At which biaxial strain in the (001) plane does the density of GaMo4Te8 (F-43m) reach 7.304 g/cm³, within 0.010 g/cm³? We answer this with PET-OMat-S calculations in UPET 0.3.1. Only a fixed set of settings can be used. These are -1, 0, +1 and +2 %.

The first setting is +2 %. It gives 7.214 g/cm³.

From physics we know that stretching a crystal usually lowers its density. The current value is too low, so we move to +1 %. The result is 7.306 g/cm³.

This meets the target. The search is over after two runs.